Here the task is to find, among 12 crystals that contain arsenic, a crystal with a maximum zone-centre phonon frequency without LO shift of 334.4 cm⁻¹, within 20.0 cm⁻¹. The maximum zone-centre phonon frequency without LO shift is calculated in Quantum ESPRESSO with LDA, candidate by candidate.

The mean atomic mass of each candidate is already known and is listed below.

```
candidate              mean atomic mass (u)
AlBAsN (P-6m2)                         31.7
GaAlAs2 (Pmc2_1)                       61.6
Li2AuAs (Heusler)                      71.4
Al2AsP (I-42d)                         40.0
AlGaSbAs (P3m1)                        73.3
CaFe2AsP (I4mm)                        51.5
Ba2AsCl (R-3m)                         96.3
NaLi2As (Heusler)                      27.9
Al3Sb3As5P (P3m1)                      71.0
AlIn2As3 (P-3m1)                       80.2
ScNiAs (half-Heusler)                  59.5
BAs (zinc blende)                      42.9
```

Earlier results for crystals that contain arsenic show that those with a higher mean atomic mass mostly have a lower maximum zone-centre phonon frequency without LO shift. This relation guides the choice among the candidates. The first candidate is BAs, whose maximum zone-centre phonon frequency without LO shift comes out as 701.9 cm⁻¹. To bring the value down, a crystal with a higher mean atomic mass is needed. AlIn2As3, with 80.2 u, gives 227.8 cm⁻¹. The last two results, joined by a straight line, point to a mean atomic mass of about 71.8 u. The next candidate is Li2AuAs, whose mean atomic mass of 71.4 u comes closest, and it gives 367.8 cm⁻¹. A straight line through the last two results suggests a mean atomic mass near 73.5 u. AlGaSbAs, at 73.3 u, is the nearest remaining candidate and yields 331.1 cm⁻¹. This crystal is therefore the one sought, and the search ends.